Worked exercise: from a list of 11 crystals that contain oxygen, identify one with a band gap of 1.92 eV, give or take 0.20 eV. The calculations use PBE+D3(BJ) in Quantum ESPRESSO 7.5 and are done one by one. All geometries were taken from earlier relaxations with PBEsol. The mean atomic mass of each candidate is already known and is given in the table below.

```
candidate	mean atomic mass (u)
SiGeSn2O8 (I-4)	38.8
BaAg2O2 (I4_1/amd)	77.0
SbO2 (C2/c)	51.3
SiO2 (I4_1/amd)	20.0
Ba2CaB2O6 (C2/m)	39.3
SiGeO4 (F-43m)	27.5
SiO2 (P6_3/mmc)	20.0
AlInO3 (R32)	38.0
SiGe2As4CO2 (P1)	51.7
La2O3 (P-3m1)	65.2
MgCuO2 (R-3m)	30.0
```

Among crystals that contain oxygen, a higher mean atomic mass has mostly gone with a smaller band gap in earlier results, and this guides which candidate to try. The first candidate is SiO2 (I4_1/amd), whose band gap comes out at 6.14 eV. To bring the value down, we move to La2O3, whose mean atomic mass of 65.2 u is higher. Its result is 3.89 eV. Since the value is too high, we choose BaAg2O2, with a higher mean atomic mass of 77.0 u, and obtain 1.91 eV. So this is the crystal we were seeking, and no further candidates need be examined.